Aim: find which of 12 crystals that contain copper has a minimum direct gap of 1.07 eV, within 0.08 eV. The minimum direct gap is calculated with RPBE in GPAW 26.7.0, one candidate at a time. These calculations start from structures relaxed with another method, PBEsol. For every candidate, the mean atomic mass is known in advance. It is listed below.

```
candidate,structure,mean atomic mass (u)
Ga2CuAgSe4,I-4,78.3
ScZr2CuO6,I-42m,38.7
Na3Cu5O4,Cm,37.6
CuCl,wurtzite,49.5
CuRhO2,R-3m,49.6
Mg4GaCuO6,P2/m,27.2
AlInCu2O4,P-3m1,41.6
CuScO2,R-3m,35.1
InCuAsCl,R3m,72.2
Cu2O,Pn-3m,47.7
GaCuSeS,Cc,61.1
AlCuO2,R-3m,30.6
```

Earlier results for crystals that contain copper show a trend. Those with a higher mean atomic mass mostly have a smaller minimum direct gap. This guides the choice of candidates. The search starts with AlCuO2. Result: 2.64 eV. This is too high. The next choice is GaCuSeS, whose mean atomic mass is higher, at 61.1 u. It gives 0.65 eV. A straight line through the last two results puts the target at a mean atomic mass of about 54.7 u. Of the candidates left, CuRhO2 comes nearest with 49.6 u, and it gives 1.08 eV. This crystal meets the target. The search is complete.